### Search for a given volume per atom among crystals that contain cobalt

The search looked for a volume per atom of 11.53 Å³, within 0.10 Å³, among 11 crystals that contain cobalt. Each candidate was calculated in turn in VASP at the RPBE level. Each candidate's mean atomic mass had been known before the search and is given here.

| candidate | structure | mean atomic mass (u) |
|---|---|---|
| Co3InN | Pm-3m | 61 |
| Fe2Co3Ni3 | P-4m2 | 58 |
| CoSi | CsCl type | 44 |
| AlCo | P4/nmm | 43 |
| Co2Ni2Pt3Ru | P4mm | 115 |
| Co3Cu | Cu3Au type | 60 |
| CoCu | P4/mmm | 61 |
| GaCo | CsCl type | 64 |
| CoB | CsCl type | 35 |
| CoGe | P2_13 | 66 |
| CoCuSn2 | Pnnm | 90 |

Earlier results for crystals that contain cobalt showed that those with a higher mean atomic mass mostly had a larger volume per atom, and this guided the choice of candidates. The first candidate was CoCu, whose volume per atom came out as 11.89 Å³. The value lay above the target, so Fe2Co3Ni3, with a lower mean atomic mass (58 u), followed. It gave 11.40 Å³. Since the value fell short of the target, the next candidate was Co3Cu, with a higher mean atomic mass of 60 u. Its result was 11.54 Å³. With this result the crystal sought was found, and no further candidates were calculated.